Matching a target density of states near the Fermi level within a set of films with (001) faces that contain molybdenum

This search examines 12 films with (001) faces that contain molybdenum for a density of states near the Fermi level of 0.369 states/eV per atom, with a tolerance of 0.020 states/eV per atom. Each candidate is calculated individually with r2SCAN, using the unnamed plane-wave code.

Values of the mean nearest-neighbour distance from earlier calculations are listed below for all candidates.

\begin{tabular}{lrrr}
\hline
candidate & crystal structure & film & mean nearest-neighbour distance (Å) \\
\hline
RuW2Mo4(001) & – & 10 Å, Ru at the surface & 2.612 \\
TiAl4Mo(001) & C2/m & 12.1 Å & 2.651 \\
Co2MoB4(001) & – & 12 Å, Co at the surface & 1.923 \\
Ba2MoO4(001) & I4/mmm & 20.2 Å & 2.234 \\
NbW2Mo(001) & – & 9 Å, Nb at the surface & 2.679 \\
CoMo2S4(001) & C2/m & 10.8 Å & 2.265 \\
Ti2MoSi6(001) & C222 & 19.4 Å & 2.541 \\
WMo(001) & – & 9 Å, Mo at the surface & 2.664 \\
WMoC(001) & P2\_12\_12 & 12.0 Å & 2.079 \\
W2MoSi6(001) & C2/m & 17.9 Å & 2.551 \\
NbW2Mo4(001) & – & 10 Å, Nb at the surface & 2.651 \\
NbWMo(001) & – & 10 Å, Mo at the surface & 2.706 \\
\hline
\end{tabular}

The choice of candidates is guided by earlier results for films with (001) faces that contain molybdenum, in which a larger mean nearest-neighbour distance mostly accompanies a higher density of states near the Fermi level.

The search begins with NbW2Mo4(001), which gives 0.755 states/eV per atom. This is too high, so a crystal with a smaller mean nearest-neighbour distance is taken next. The choice is CoMo2S4(001), with a mean nearest-neighbour distance of 2.265 Å, and it gives 0.687 states/eV per atom. The value is above the target. A smaller mean nearest-neighbour distance is therefore sought, and Co2MoB4(001) (1.923 Å) is calculated next, giving 0.359 states/eV per atom. The search among the crystals is therefore complete, with this crystal meeting the target of 0.369 states/eV per atom.